### Finding the pressure that gives TiMoN2 (P-3m1) its target lattice parameter c

The question for TiMoN2 (P-3m1) is at which pressure its lattice parameter c reaches 5.510 Å, within 0.003 Å. We are answering it with PBEsol calculations in VASP. Only 0, 5, 10 and 15 GPa are open to us as settings for the runs.

The first run, at 0 GPa, gives 5.530 Å. Our current value is too high, and pressure usually shortens the lattice parameters. That tells us which side to search, so the next setting was 10 GPa, giving 5.492 Å. From the last two points, a straight line hits the target at roughly 5.3 GPa. The closest setting on offer is 5 GPa, with a result of 5.510 Å. We are now within the tolerance of the target, so no further runs are needed. In total the search took three runs.